**Biaxial strain in the (001) plane as a control parameter for the band gap of NaZnF3 (Pnma)**

The target is a band gap of 3.60 eV for NaZnF3 (Pnma), within 0.01 eV. The corresponding biaxial strain in the (001) plane is located by a sequence of PBEsol calculations in GPAW 26.7.0. Runs can be performed at -3, -1.5, 0, +1.5 and +3 % and at no other settings.

At 0 %, the first calculation yields 3.70 eV. As the result is too high and its dependence on the setting is not yet known, a second run follows at -3 %, which yields 3.75 eV. Since the last step went the wrong way, the setting is moved to the opposite side, to +1.5 %, where the value is 3.65 eV. A straight line through the last two runs reaches the target at about +3.7 %. The nearest available setting, +3 %, gives 3.60 eV. Since this is within the tolerance, the search terminates here, having required four runs.

A complete record of the runs described above, in the order in which they were made, is given in the following table.

| strain (%) | band gap (eV) |
|---|---|
| 0 | 3.70 |
| -3 | 3.75 |
| 1.5 | 3.65 |
| 3 | 3.60 |